We search 11 crystals of the WC type for one with a volume per atom of 17.09 Å³ within 0.40 Å³, calculating volume per atom with PET-OMat-S in UPET 0.3.1 for one candidate at a time. Prior values of mean atomic mass for every candidate are given in the table below.

```json
[
  {"candidate": "TiN", "mean atomic mass (u)": 31},
  {"candidate": "ZrN", "mean atomic mass (u)": 53},
  {"candidate": "LiPt", "mean atomic mass (u)": 101},
  {"candidate": "BP", "mean atomic mass (u)": 21},
  {"candidate": "TiIn", "mean atomic mass (u)": 81},
  {"candidate": "WC", "mean atomic mass (u)": 98},
  {"candidate": "CoNi", "mean atomic mass (u)": 59},
  {"candidate": "HfN", "mean atomic mass (u)": 96},
  {"candidate": "LiHg", "mean atomic mass (u)": 104},
  {"candidate": "AuPd", "mean atomic mass (u)": 152},
  {"candidate": "AlAg", "mean atomic mass (u)": 67}
]
```

Earlier results for crystals of the WC type show that a higher mean atomic mass mostly accompanies a larger volume per atom. This trend guides the choice of candidates.

The search starts with CoNi: 10.80 Å³. The value falls short of the target. LiHg, whose mean atomic mass is higher at 104 u, is calculated next. It gives 20.63 Å³. Assuming a straight line through the last two results, the target lies at a mean atomic mass of about 88 u. TiIn (81 u) is closest and yields 20.15 Å³. The next candidate, AlAg, has a lower mean atomic mass of 67 u, chosen because the last result was too high. Its result is 16.83 Å³. As this result lies within tolerance of the target value, this crystal is the one sought.